Which biaxial strain in the (0001) plane brings the density of SiC (wurtzite) to 3.11 g/cm³ within 0.01 g/cm³? Tersoff runs in LAMMPS 22 Jul 2025 decide it. Settings other than -2, -1, 0, +1 and +2 % cannot be run.

First run at 0 %: 3.21 g/cm³.
The value is too high. Since stretching a crystal usually lowers its density, the next setting is +2 %, which gives 3.10 g/cm³.
This is within tolerance, and the search ends after two runs.
For exactly 3.11 g/cm³, interpolation between runs gives about +1.82 %.